Among 13 crystals that contain tantalum, a crystal with a maximum zone-centre phonon frequency without LO shift of 840.82 cm⁻¹, within 30.00 cm⁻¹, is sought. Candidates are calculated one after another with PBEsol, using Quantum ESPRESSO. Values of the volume per atom from earlier calculations are available for all candidates and are collected below.

```
candidate	structure	volume per atom (Å³)
Ta2Cu	P4/mmm	17.40
TaCd2SbAs4	Pmm2	27.66
Na2TaNbO6	P4/mmm	12.22
NaTaSe3	R3c	23.74
TaAl6W	Cmmm	15.18
TaCu3Te4	P-43m	25.14
TaNbC2	P4/mmm	10.96
TaFeSb	half-Heusler	16.99
TaAlO4	Cmmm	10.35
TaRuP	half-Heusler	16.20
TaNbN2	Pmm2	10.64
LiTaO3	R3c	10.50
TaInNi2	Heusler	14.15
```

Earlier results show a trend for crystals that contain tantalum: those with a larger volume per atom mostly have a lower maximum zone-centre phonon frequency without LO shift. Candidates are chosen with this in mind.

For NaTaSe3, the first candidate, the result is 277.21 cm⁻¹. Since the value falls short of the target, the next candidate should have a smaller volume per atom. The calculation for TaNbC2, whose volume per atom is 10.96 Å³, gives 624.07 cm⁻¹. This is below the target, so a crystal with a smaller volume per atom is taken next. The choice is TaAlO4, whose volume per atom is 10.35 Å³, and it gives 843.13 cm⁻¹. This crystal is therefore the one sought, and the search ends here.